The question here is which biaxial strain in the (100) plane gives La2HSe2I (Pmm2) a minimum direct gap of 1.318 eV, within 0.004 eV. It is answered by a series of HSE06@PBE calculations in GPAW. Structural relaxation was done separately, with PBEsol, before the properties were calculated. Calculations are available only at the settings -1, 0, +1 and +2 %.

The first run, at +1 %, gives 1.329 eV. Since the result is too high and its dependence on the setting is not yet known, a second calculation is made at 0 %, giving 1.320 eV. That result is within the tolerance, and the search is complete after two runs.